Problem: find the thickness of a film with (101) faces at which the electron affinity of SrAlGaSe4 (P4/nbm) reaches 3.62 eV within 0.02 eV. The electron affinity is calculated with BEEF-vdW in VASP 6.6.1. The geometries were taken from a prior relaxation with HSE06. Calculations are available only at the following settings: 4.8, 7.2, 9.6 and 12 Å.

A first calculation at 7.2 Å returns 3.95 eV. This is too high. A single run does not show the direction of change, so a second run is made at 12 Å, giving 4.04 eV. The value moved away from the target. The setting is therefore changed in the opposite direction, to 4.8 Å, giving 3.62 eV. The result lies within the tolerance, so the search ends here.